The goal is to find, among 15 films that contain aluminium, one with an ionisation energy of 5.66 eV ± 0.07 eV. Each candidate is calculated with r2SCAN in the unnamed plane-wave code. The table lists the band gap of each candidate, taken from earlier calculations.

```
candidate,crystal structure,film,band gap (eV)
ScAl2InO6(001),P2_1/c,5.1 Å,2.89
SrAlGaSe4(100),P4/nbm,7.7 Å,2.89
Al2GaInN4(100),I-4,6.8 Å,0.44
ScAlGaN3(11-20),P3m1,8.1 Å,2.19
Al2In2S5O(100),C2,13.6 Å,1.36
AlInBiAs(11-20),R3m,15.6 Å,0.55
Al6GaIn2N9(11-20),–,"10 Å, Ga at the surface",1.80
GaAlAs2(11-20),P3m1,4.0 Å,2.22
AlInP2(11-20),P3m1,6.0 Å,1.46
MgAlInO4(11-20),R3m,8.3 Å,2.43
AlGaIn2P4(11-20),P3m1,10.1 Å,1.85
AlN(110),zinc blende,13.9 Å,3.23
Al2O3(100),C2/m,11.6 Å,5.28
Al4GaP5(100),Imm2,5.8 Å,0.70
Al2Ga3Sb4As(100),Imm2,8.6 Å,0.76
```

For films that contain aluminium, earlier results link a larger band gap to a higher ionisation energy in most cases. This trend guides which candidate is tried next. Starting with GaAlAs2(11-20), we obtain an ionisation energy of 5.86 eV. The result is above the target. We move to a smaller band gap and try AlGaIn2P4(11-20) (1.85 eV), which gives 5.62 eV. This crystal matches the target of 5.66 eV, and the search ends after two runs.